Calculations with PET-MAD-S 1.6 in UPET were used to find which of 17 crystals that contain vanadium has a formation energy of −0.992 eV/atom, within 0.050 eV/atom. We calculated one candidate at a time.

Earlier calculations provide the mean nearest-neighbour distance for every candidate. These values are given in the following table.

| candidate | mean nearest-neighbour distance (Å) |
|---|---|
| Nb5VSn2 (P-4m2) | 2.69 |
| NbVN2 (P3m1) | 1.92 |
| Nb2V2CN3 (Cm) | 2.07 |
| V3Bi2 (R-3m) | 2.67 |
| NbVGa6 (C2/m) | 2.64 |
| Nb2V2CN3 (Cmmm) | 2.11 |
| V5Al (Cmmm) | 2.54 |
| TiVCN (P4/mmm) | 2.10 |
| VP (NiAs type) | 2.38 |
| NbV3C2N2 (Pmm2) | 2.10 |
| NbVN2 (P-6m2) | 2.13 |
| NbVCN (P-6m2) | 2.04 |
| V2WCN2 (P3m1) | 2.10 |
| TaVN2 (P-6) | 1.97 |
| Zr4VC5 (R-3m) | 2.29 |
| VW2CN2 (P3m1) | 2.14 |
| Ta5VC6 (P-3m1) | 2.20 |

Earlier results for crystals that contain vanadium show that those with a larger mean nearest-neighbour distance mostly have a higher formation energy. This trend guides the choice of candidates.

1. We started with V3Bi2, which gave 0.121 eV/atom.
2. The value was too high. The next candidate, NbVCN, has a smaller mean nearest-neighbour distance of 2.04 Å, and it gave −0.812 eV/atom.
3. A linear estimate based on the last two results points to a mean nearest-neighbour distance of about 1.92 Å. The next candidate was therefore NbVN2 (P3m1), at 1.92 Å, which gave −1.005 eV/atom.

It is therefore the crystal that was looked for. The search required three runs.